Picking one of the crystals of space group Pmm2 that contain bismuth by its volume per atom

Here the question was which of 8 crystals of space group Pmm2 that contain bismuth reaches a volume per atom of 17.980 Å³, to within 0.600 Å³. The candidates were done one after another with PET-OMat-S in UPET 0.3.1.

What we did know from the start is the mean atomic mass of each crystal:

```
candidate     mean atomic mass (u)
AlCu6Bi                      77.15
CoPdBiAs                    112.31
Al4Bi2SbP                    84.83
InCu6Bi                      88.13
GaCu6Bi                      82.50
In2Co3Cu3Bi2                101.50
GaIn3Bi3As                  139.51
CuPdSnBi                    124.41
```

Among crystals of space group Pmm2 that contain bismuth, a higher mean atomic mass has mostly gone with a larger volume per atom in earlier results. I used that to guide the choice. For the first run I took InCu6Bi, and the result is 15.300 Å³. The value is too low. Going to a higher mean atomic mass leads to CoPdBiAs at 112.31 u, which gives 18.547 Å³. This is close enough to the target of 17.980 Å³, so the search ends here, after two runs.